Which of 11 crystals of three elements has a minimum direct gap of 2.3 eV, within 0.1 eV? The minimum direct gap is calculated with HSE06 in VASP 6.6.1 for one candidate at a time.

The formation energy of every candidate is known from previous calculations and is collected in the following table.

| candidate | structure | formation energy (eV/atom) |
|---|---|---|
| SrSnO3 | Imma | −2.3137 |
| Ga3InAs4 | P-43m | −0.4289 |
| Sr6GeO8 | Fm-3m | −2.5801 |
| In2BP3 | Imm2 | −0.1352 |
| ScAgO2 | R-3m | −2.4329 |
| ScBN2 | P3m1 | −0.7578 |
| MgHgS2 | P3m1 | −0.8729 |
| LiNbN2 | R-3m | −0.8611 |
| Sn2PbTe3 | P-3m1 | −0.3368 |
| InPF6 | R-3 | −2.5691 |
| TiGeO4 | I-4m2 | −2.4549 |

Previous results for crystals of three elements show formation energy and minimum direct gap mostly moving in opposite directions, those with a higher formation energy having a smaller minimum direct gap. This guides the selection. The search starts with Ga3InAs4, which gives 0.9 eV. This is too low, so a crystal with a lower formation energy comes next: LiNbN2, with a formation energy of −0.8611 eV/atom. It gives 2.3 eV. The result agrees with 2.3 eV within the tolerance, which identifies this crystal as the one sought.